Question: which of 13 crystals of space group I4mm reaches a formation energy of −1.43 eV/atom, to within 0.07 eV/atom? Candidates are run one after another with rVV10 in the unnamed code. Earlier calculations give the mean nearest-neighbour distance of each candidate, listed below.

```json
[
  {"candidate": "CdGePb2O4", "mean nearest-neighbour distance (Å)": 2.25},
  {"candidate": "HfPdPbO4", "mean nearest-neighbour distance (Å)": 2.05},
  {"candidate": "CdAuSb3", "mean nearest-neighbour distance (Å)": 2.89},
  {"candidate": "Zr4Ti4Ag3Au", "mean nearest-neighbour distance (Å)": 2.87},
  {"candidate": "Ga4BiSb3", "mean nearest-neighbour distance (Å)": 2.88},
  {"candidate": "SnPb3O4", "mean nearest-neighbour distance (Å)": 2.29},
  {"candidate": "ZnCdPb2O4", "mean nearest-neighbour distance (Å)": 2.22},
  {"candidate": "Zr4Ti4CdAg3", "mean nearest-neighbour distance (Å)": 2.88},
  {"candidate": "In4BiSb3", "mean nearest-neighbour distance (Å)": 3.08},
  {"candidate": "HfNiPbO4", "mean nearest-neighbour distance (Å)": 2.02},
  {"candidate": "Cd3PbO4", "mean nearest-neighbour distance (Å)": 2.27},
  {"candidate": "CdAgSb3", "mean nearest-neighbour distance (Å)": 2.95},
  {"candidate": "MgCdPb2O4", "mean nearest-neighbour distance (Å)": 2.21}
]
```

Among crystals of space group I4mm, a larger mean nearest-neighbour distance has mostly gone with a higher formation energy in earlier results, and the search uses that as a guide.

1. Starting with Ga4BiSb3, we get 0.03 eV/atom.
2. The result is above the target, so the next candidate should have a smaller mean nearest-neighbour distance. HfPdPbO4, with 2.05 Å, comes out at −1.69 eV/atom.
3. From the last two results, a straight line suggests a mean nearest-neighbour distance of roughly 2.18 Å. We try MgCdPb2O4 (2.21 Å), the nearest remaining, and get −1.39 eV/atom.

So this is the crystal we were looking for.